We search 9 crystals of two elements for a density of 3.40 g/cm³, within 0.30 g/cm³, calculating one candidate at a time with PET-OMat-S in UPET. The mean atomic mass is known for each crystal, and we list it below:

```json
[
  {"candidate": "Si11Ge (C222)", "mean atomic mass (u)": 32},
  {"candidate": "NiMo (WC type)", "mean atomic mass (u)": 77},
  {"candidate": "Al7Pt (Fm-3m)", "mean atomic mass (u)": 48},
  {"candidate": "Ta4W3 (R3m)", "mean atomic mass (u)": 182},
  {"candidate": "HfPd3 (P6_3/mmc)", "mean atomic mass (u)": 124},
  {"candidate": "Sr4As3 (I-43d)", "mean atomic mass (u)": 82},
  {"candidate": "MnPd (P-3m1)", "mean atomic mass (u)": 81},
  {"candidate": "Co9Mo (P-6m2)", "mean atomic mass (u)": 63},
  {"candidate": "Ti3Hg (Pm-3n)", "mean atomic mass (u)": 86}
]
```

Here the mean atomic mass helps us. For crystals of two elements, earlier results show that a higher mean atomic mass mostly means a higher density, so we pick candidates accordingly.

Our first calculation, for Co9Mo, gives a density of 9.14 g/cm³.

That lands too high. We choose Si11Ge, which has a lower mean atomic mass of 32 u, and get 3.38 g/cm³.

This crystal meets 3.40 g/cm³, and we need to look no further.